Which of 13 crystals that contain carbon has a Grüneisen parameter of 1.674, within 0.040? The Grüneisen parameter is calculated for one candidate at a time with PET-OMAD-S in UPET. Known bulk moduli from earlier calculations, one per candidate:

```
candidate,structure,bulk modulus (GPa)
Y3TlC,Pm-3m,78.11
Ti2CN,P4/mmm,259.18
Sc3AlC,Pm-3m,97.15
Hf2TiC3,Immm,230.45
ZrHf3C4,Pm-3m,223.01
Mo3PC2,R32,291.84
Zr3TiC4,Pm-3m,216.25
YC2,I4/mmm,120.67
Nb2AsC,P6_3/mmc,205.42
LaNi2B2C,I4/mmm,161.56
CsRbPdC2,P3m1,32.70
Lu3InC,Pm-3m,88.53
Zr4C3N,Pm-3m,221.20
```

Earlier calculations on crystals that contain carbon show bulk moduli and Grüneisen parameters rising mostly together: a higher bulk modulus tends to come with a larger Grüneisen parameter. The search relies on this.

The first calculation, for Ti2CN, gives a Grüneisen parameter of 1.773.

This is too high, so the next candidate has a lower bulk modulus: Hf2TiC3, at 230.45 GPa. It gives 1.648.

That matches the target of 1.674, and the search among the crystals stops here.